The question was what biaxial strain in the (010) plane brings the minimum direct gap of TeSe5 (C2) to 0.292 eV, give or take 0.005 eV. I searched for the answer with PBEsol in VASP. The settings available to me are 0, +0.5, +1 and +1.5 %, and nothing in between.

Starting at +0.5 %, I got a value of 0.276 eV.

That is too low, and from one run I couldn't tell which way to go, so I tried 0 % next. It gave 0.302 eV. I could not find a setting within the tolerance. The target, 0.292 eV, lies between what I got for 0 % and for +0.5 %, which are next to each other in the list. 0 % is closer, with 0.302 eV, and linear interpolation suggests the target would be reached near +0.19 %.